For CaCdS2O8 (Amm2), the strain along [100] under uniaxial stress is varied until the minimum direct gap reaches 3.97 eV within 0.01 eV, with each run calculated by LDA in SIESTA 5.4.2. The calculations used crystal structures that had been relaxed beforehand with PBEsol. At settings other than -1.2, 0, +1.2 and +2.4 %, no runs could be done.

Starting at 0 % gives a value of 3.91 eV.

This is too low, and one run does not show which way to go, so a second run is made at -1.2 %. It gives 3.97 eV.

This meets the target within the tolerance, which ended the search.